## Finding the pressure at which C (diamond) reaches a chosen minimum direct gap

The task in this exercise is to find the pressure that brings the minimum direct gap of C (diamond) to 5.589 eV, to within 0.005 eV, using PBEsol as implemented in VASP 6.6.1. Calculations are available only at the following settings: 0, 4, 8, 12 and 16 GPa.

At 0 GPa, the first result is 5.562 eV.

Since the opening run sat at an end of the available settings and fell short of the target, the search can move in one direction only. The next candidate is 8 GPa, which yields 5.610 eV.

Fitting a straight line to the last two results puts the target at roughly 4.5 GPa. Running at 4 GPa, the nearest setting, gives 5.586 eV.

With this result inside the tolerance, the search ends after three runs.